### The pressure required for a set lattice parameter a in Al3Pt2 (P-3m1)

Problem: find the pressure for which the lattice parameter a of Al3Pt2 (P-3m1) equals 4.2051 Å within a tolerance of 0.0070 Å. Calculations use MEAM in LAMMPS. Consider only 0, 5, 10 and 20 GPa, since runs at any other setting are not possible here.

We begin at 0 GPa and obtain 4.2602 Å.

With the value too high, the next setting is chosen on the side indicated by the fact that pressure usually shortens the lattice parameters. This is 10 GPa, and the result is 4.1858 Å.

Between 0 GPa and 10 GPa the value passes the target, so the next setting is 5 GPa. The result is 4.2206 Å.

Result. Between 5 GPa and 10 GPa there is no further setting, and the target 4.2051 Å lies between their results. Neither is within the tolerance. The best available choice is 5 GPa, which gives 4.2206 Å. Interpolating linearly, the target corresponds to about 7.2 GPa.